This search looks for the pressure that gives Te2C (P4_2/mnm) a band gap of 0.539 eV, to within 0.060 eV. Each run is an HSE06+D3 calculation in VASP. Calculations are available only at 0, 0.5, 1, 1.5 and 2 GPa.

At 0.5 GPa, the first result is 1.254 eV. The result is too high. A second run at 1.5 GPa shows the direction. It gives 0.734 eV. A linear estimate from the last two runs puts the target near 1.88 GPa. The closest setting is 2 GPa, which gives 0.534 eV. This is close enough to the target. The search took three runs in all.